Picking a crystal by its band gap from among crystals of space group Cmcm that contain oxygen

My aim was a crystal with a band gap of 1.228 eV, within 0.100 eV, chosen from 11 crystals of space group Cmcm that contain oxygen. I calculated each candidate's band gap in turn with PBEsol in VASP. Here is the formation energy of each candidate, as found in earlier calculations.

| candidate | formation energy (eV/atom) |
|---|---|
| Rb2PbO3 | -1.275 |
| Li2SeO4 | -1.476 |
| SnSbClO2 | -1.333 |
| Li2SO4 | -1.976 |
| Li2TeO4 | -1.469 |
| VInO4 | -2.121 |
| MnAgO2 | -1.132 |
| FeSeO4 | -0.925 |
| TaNbO5 | -2.689 |
| Ni4O5 | -0.760 |
| BaScIO2 | -2.817 |

For crystals of space group Cmcm that contain oxygen, earlier results show a clear tendency: a higher formation energy mostly comes with a smaller band gap. I let this guide the choice.

The first candidate is MnAgO2, and its band gap comes out as 0.000 eV. The result is below the target, so I picked Li2SeO4, whose formation energy is lower at -1.476 eV/atom. It gives 3.477 eV. Fitting a straight line to the last two results suggests a formation energy of about -1.253 eV/atom. The nearest remaining candidate, Rb2PbO3 with -1.275 eV/atom, gives 1.311 eV. That meets the target of 1.228 eV, so this crystal is the one.